**Tuning the band gap of Li2O (antifluorite) by biaxial strain in the (111) plane**

This section determines the biaxial strain in the (111) plane at which the band gap of Li2O (antifluorite) reaches 7.314 eV, within 0.007 eV, using G0W0@PBE calculations in VASP. The crystal structures were relaxed beforehand with PBEsol. Runs can be carried out at -1.6, -0.8, 0, +0.8 and +1.6 %, and at no other setting.

The first run, at 0 %, gives 7.292 eV.
The value is below the target, but one result cannot show how the setting should change. A second run at +0.8 % gives 7.232 eV.
Reversing the direction of the last step, the next run at -1.6 % gives 7.332 eV.
By a linear estimate through the last two points, the target lies at about -1.17 %. The next run therefore uses -0.8 % and gives 7.315 eV.
With the result inside the tolerance, the search is complete after four runs.